To find a crystal among 9 crystals of four elements whose band gap equals 0.655 eV within 0.060 eV, we calculated the band gap candidate by candidate using vdW-DF-C09 in SIESTA. Prior to these calculations, the crystal structures were relaxed with PBEsol. The known values of the mean atomic mass for the candidates are collected in the following table.

```
candidate	mean atomic mass (u)
Sr2SeSO2 (R3m)	53
AlIn3As2P2 (Cm)	73
ZrTiGe2O8 (P2/m)	34
CuAg4PdSn2 (Pm)	105
AlGaCu2O4 (P312)	36
Ca2ZrSnO6 (Fm-3m)	39
MgPbSeC (R3m)	81
MnCoPdPt (P4mm)	104
ZrFeN2Cl (F222)	42
```

The choice of candidates was guided by earlier results for crystals of four elements, in which a higher mean atomic mass mostly goes together with a smaller band gap.

The search started with MnCoPdPt, whose band gap comes out as 0.000 eV. As the value lies below the target, the search continued with MgPbSeC, which has a lower mean atomic mass of 81 u and gives 0.000 eV. This is below the target, so we turned to a crystal with a lower mean atomic mass, namely AlIn3As2P2 (73 u), which gives 0.693 eV. With agreement within the tolerance, this crystal is the one sought, found after three runs.